This memo tracks a search: for FeNiPt (P3m1), what biaxial strain in the (0001) plane brings the volume per atom to 13.077 Å³ within 0.020 Å³? Each run uses PBE in VASP 6.6.1. For this study, runs are limited to -1.5, -1, -0.5 and 0 %, with nothing in between.

The first run, at 0 %, gives 13.127 Å³. So far the result is too high. We know that stretching a crystal usually gives it more volume, so that points to −1 % as the next setting. It gives 12.958 Å³. The straight line through the two most recent runs hits the target around −0.30 %. At −0.5 %, the nearest available setting, we get 13.043 Å³. This one does not converge on a setting. The target, 13.077 Å³, lies between what −0.5 % and 0 % give, and both are outside the tolerance. −0.5 % comes closest with 13.043 Å³. Linear interpolation suggests about −0.30 % would hit it.